**Selecting among crystals that contain selenium by effective hole mass**

We seek, among 12 crystals that contain selenium, a crystal whose effective hole mass equals 0.33 mₑ to within 0.02 mₑ, calculating the effective hole mass of each candidate in turn with VASP 6.6.1 using r2SCAN+D4. Before these calculations, all structures were relaxed using PBE+D3(BJ). The table below lists the band gap of each candidate, taken from earlier calculations.

| candidate | band gap (eV) |
|---|---|
| Sb4TeSe3S2 (Cm) | 0.35 |
| BiSbTeSe2 (R3m) | 0.57 |
| Li2Be2SeC (P4mm) | 1.58 |
| Bi5SbTe5Se4 (Cm) | 0.32 |
| Sb4Te4SeS (Pm) | 0.41 |
| Ga3InTeSe3 (P3m1) | 0.76 |
| Al4TeSe2S (R3m) | 0.92 |
| Bi2Sb2Te3Se3 (Cm) | 0.39 |
| AlGaIn2Se2S2 (Pm) | 1.44 |
| InSbSe3 (R3m) | 0.53 |
| Al4Se3S (P3m1) | 1.54 |
| In4Se3S (Pmn2_1) | 0.89 |

For crystals that contain selenium, earlier results show that the band gap and the effective hole mass mostly rise together, with a larger band gap usually coinciding with a larger effective hole mass, and the search made use of this. The first calculation, for In4Se3S, returns 0.24 mₑ. Too low a result leads next to Al4TeSe2S, whose band gap of 0.92 eV is larger, and the calculation gives 0.32 mₑ. As this result meets the target within the tolerance, this crystal is the one being looked for, and the search was complete after two runs.